The question addressed is at which pressure the mean nearest-neighbour distance of CoB (Pnma) reaches 1.930 Å, within 0.001 Å. This is answered by PET-MAD-S 1.6 calculations in UPET. Only the settings 0, 2.5, 5 and 10 GPa are available for the runs.

A first run was made at 0 GPa, giving 1.938 Å.

With the value so far being too high, the search is moved towards 5 GPa, because pressure usually brings the atoms closer together. This run gives 1.930 Å.

As the target is reached within the tolerance, the search is stopped. Two runs were made in all.